Suppose we need a crystal with a minimum direct gap of 3.7 eV, within 0.1 eV, from a set of 16 crystals that contain tin. Calculations with mBJ in VASP are done for one candidate after another. Before these calculations, all structures were relaxed with LDA.

The following table gives the known mean atomic mass for every candidate.

| candidate | mean atomic mass (u) |
|---|---|
| SiSnPbO6 (P2) | 50.0 |
| Sn3N4 (P31c) | 58.9 |
| Cd2Sn2Se3S (R3m) | 91.4 |
| SnO2 (P4_2/nmc) | 50.2 |
| SnPbTeS (R3m) | 121.4 |
| SnSiO4 (Cmmm) | 35.1 |
| SnSiO3 (Amm2) | 39.0 |
| TiSnPb2O6 (I4/m) | 67.7 |
| ZrSnPb2O6 (P4/mmm) | 72.0 |
| Zn2GeSnO6 (R3) | 41.8 |
| TaAlSn2O6 (P4/mmm) | 54.1 |
| GeSn2N4 (P2_1/m) | 52.3 |
| ZrSnPb2O6 (P4mm) | 72.0 |
| HfSiSnO6 (P2) | 46.8 |
| SrCaSn2O6 (I-42m) | 46.1 |
| TiSnPb2O6 (P4/mmm) | 67.7 |

The choice is guided by a trend seen in earlier results for crystals that contain tin: a higher mean atomic mass mostly comes with a smaller minimum direct gap. Starting with SnO2, we obtain 3.1 eV. That falls short, so a crystal with a lower mean atomic mass is next. For SnSiO3, with a mean atomic mass of 39.0 u, we find 3.6 eV. This is the crystal we wanted, and the search ended after two runs.